Our goal is to find, among 11 crystals of space group R-3c, a crystal with a band gap of 3.0 eV, to within 0.2 eV. The band gap is calculated with LDA in CP2K, one candidate at a time. The geometry of each crystal comes from an earlier relaxation with PBE. The table below gives the mean atomic mass of each candidate, which we know in advance.

| candidate | mean atomic mass (u) |
|---|---|
| NaNO3 | 17.00 |
| Ga2O3 | 37.49 |
| LaGaO3 | 51.33 |
| Y2O3 | 45.16 |
| MnCO3 | 22.99 |
| Zr3N2 | 60.34 |
| Cr2O3 | 30.40 |
| In2O3 | 55.53 |
| Al2O3 | 20.39 |
| TlFeO3 | 61.64 |
| Ni2O3 | 33.08 |

Earlier results give a useful rule for crystals of space group R-3c: where the mean atomic mass is higher, the band gap is mostly smaller. We let this guide the choice. We start with TlFeO3, and its band gap comes out as 0.0 eV. This is below the target. The next crystal is Ga2O3, whose mean atomic mass of 37.49 u is lower. It gives 2.2 eV. From the last two results, a straight line says we need a mean atomic mass of roughly 28.71 u. Among the remaining crystals, Cr2O3 is nearest with 30.40 u. Its result is 1.4 eV. Cr2O3 doesn't follow the rule of thumb, since its result lies further from the target. So there is more to it than the mean atomic mass. As the result falls short of the target, NaNO3, with a lower mean atomic mass of 17.00 u, is calculated next and gives 2.9 eV. This result is close enough to 3.0 eV, which makes it the crystal we were after.